Determination of the share of Sn replaced by Pb at which SiGe2Sn (Cm) attains a target density

The question addressed was at which share of Sn replaced by Pb the density of SiGe2Sn (Cm) attains 6.1 g/cm³, within 0.1 g/cm³. It was answered by PBEsol calculations performed with GPAW 26.7.0. No runs can be carried out except at 0, 33.3, 66.7 and 100 %.

The starting point was 66.7 %, for which 5.7 g/cm³ was found.

The first value lies below the target. To establish which way to proceed, a second run was carried out at 100 %. The result was 6.1 g/cm³.

The target of 6.1 g/cm³ is thus met within the tolerance, and the search is ended after two runs.